At which strain along [100] under uniaxial stress does the band gap of BaAgSeF (P4/nmm) come to 1.683 eV, within 0.006 eV? We answer this with r2SCAN runs in the unnamed code. The only settings we can calculate are 0, +1, +2 and +3 %.

The run at +3 % gives 1.668 eV.

The value from the first run, at an end of the range, is too low. The search therefore continues on the remaining side with +1 %, and the result is 1.724 eV.

The linear estimate from the last two runs points to +2.5 %. We run at +2 %, the closest setting we have, and get 1.696 eV.

The available settings offer no match. +2 % and +3 % are neighbours whose results enclose 1.683 eV, and both miss it by more than the tolerance. The nearest is +2 %, which gives 1.696 eV, and a straight line between the results crosses the target near +2.5 %.